# The biaxial strain in the (0001) plane needed for a chosen density in Y3TiO6 (P-62m)

The question is at which biaxial strain in the (0001) plane the density of Y3TiO6 (P-62m) reaches 4.063 g/cm³, within 0.007 g/cm³. We answer it with PBEsol calculations in VASP 6.6.1. Only -1, 0, +1 and +2 % are possible settings for a run here.

The first run, at +2 %, gives 3.968 g/cm³. The value so far is too low. Since stretching a crystal usually lowers its density, the next setting to try is 0 %, and it gives 4.059 g/cm³. This is close enough to 4.063 g/cm³, within the tolerance. The search ends after two runs.